The question here is at which biaxial strain in the (001) plane the band gap of Ba2LaTaO6 (C2/m) reaches 4.284 eV, within 0.001 eV. Calculations with MGGAC in VASP are used to answer it. Structural relaxation had already been done with r2SCAN, and the calculations use those structures. Within this work, runs are possible at -3, -2, -1 and 0 % and at no other settings.

With 0 % as the first setting, the result is 4.287 eV. A value that is too high at an end of the range leaves just one direction to go. So the search moves to −2 %. This run gives 4.229 eV.

Between −2 % and 0 % the target must be reached, so a run is made at −1 %, giving 4.284 eV. With this value inside the tolerance, the search is complete after three runs.